Using PBE in CP2K 2026.2, we look for a crystal with an ionisation energy of 5.28 eV, within 0.07 eV, among 10 films that contain selenium. The candidates are calculated one by one.

For each candidate, the band gap is known from earlier calculations, as shown in the table.

\begin{tabular}{lrrr}
\hline
candidate & crystal structure & film & band gap (eV) \\
\hline
Sb2Te2Se(010) & Cm & 8.4 Å & 0.9 \\
Si7Se2S12(110) & – & 14 Å, Se at the surface & 2.1 \\
ZnCd3Te2Se2(11-20) & P3m1 & 11.1 Å & 1.3 \\
Pb3TeSeS(11-20) & P3m1 & 8.9 Å & 1.2 \\
HgSe(110) & zinc blende & 6.6 Å & 0.7 \\
SnPb4Te2Se3(11-20) & R3m & 6.7 Å & 0.6 \\
Zr3Se2O4(100) & – & 8 Å, Se at the surface & 1.9 \\
PtSnSe4(110) & Imma & 10.9 Å & 0.4 \\
BaSeS(010) & Cc & 4.9 Å & 1.6 \\
SnPbSeS(11-20) & R3m & 6.4 Å & 0.5 \\
\hline
\end{tabular}

Among films that contain selenium, earlier results show the ionisation energy mostly rising with the band gap: a larger band gap usually means a higher ionisation energy. This guides the search.

We start with Zr3Se2O4(100). Its ionisation energy is 6.50 eV. The result is above the target. We therefore pick a crystal with a smaller band gap, Sb2Te2Se(010) (0.9 eV), and get 4.94 eV. Fitting a straight line through the last two results, the target lies near a band gap of 1.1 eV. So we try Pb3TeSeS(11-20), with a band gap of 1.2 eV, and obtain 4.64 eV. Unexpectedly, Pb3TeSeS(11-20) lands further from the target than before. The band gap alone does not decide the result. We keep searching. Since we are below the target, we move to a larger band gap and try BaSeS(010), with a band gap of 1.6 eV. This gives 5.36 eV. Too high. Next is ZnCd3Te2Se2(11-20), whose band gap is smaller, at 1.3 eV. Its result is 5.35 eV. This is within the tolerance, so this crystal is the one we were looking for.